Search among crystals of space group P6_3/m for a specified volume per atom

A volume per atom of 26.49 Å³, within 0.60 Å³, was sought among 9 crystals of space group P6_3/m by calculating one candidate at a time with SevenNet-l3i5 in SevenNet. The candidates are listed below together with their known mean atomic mass.

```
candidate	mean atomic mass (u)
Nb3Te4	113
Ti3Se4	66
Ge3N4	39
Sn3N4	59
TlMo3Te3	125
Si3N4	20
Ta3S4	96
Ba4Ta2O9	70
Sb3S4	71
```

For crystals of space group P6_3/m, earlier results indicate that the volume per atom is mostly larger where the mean atomic mass is higher. This was taken into account when the candidates were chosen.

The calculation for Ba4Ta2O9, taken first, gave 18.33 Å³. Too low a result led to the choice of a crystal with a higher mean atomic mass, namely Nb3Te4 (113 u), which yielded 26.49 Å³. This crystal was therefore identified as the one sought, after two runs.